A crystal with a given transverse speed of sound among crystals of space group I4/mcm

Calculations with PET-OMat-S in UPET are run on 10 crystals of space group I4/mcm, one after the other, until one has a transverse speed of sound of 1.1 km/s within 0.1 km/s.

Earlier calculations provide the mean nearest-neighbour distance for all candidates. They are listed here.

| candidate | mean nearest-neighbour distance (Å) |
|---|---|
| Th2Ag | 3.12 |
| Ta5SiB2 | 2.38 |
| Fe5SnB2 | 2.13 |
| Fe5GeB2 | 2.11 |
| VMo4Si2Ge | 2.53 |
| Ta2Ni | 2.57 |
| Ta2Pt | 2.70 |
| CrFe4SiB2 | 2.12 |
| InTlTe2 | 3.06 |
| Tl2Pt | 2.95 |

Earlier data on crystals of space group I4/mcm show a trend. A larger mean nearest-neighbour distance mostly comes with a lower transverse speed of sound.

First candidate: Fe5GeB2. Result: 3.5 km/s. The value is above the target, so we pick a larger mean nearest-neighbour distance. Tl2Pt has 2.95 Å and gives 1.1 km/s. This crystal matches the target. No further candidates are needed.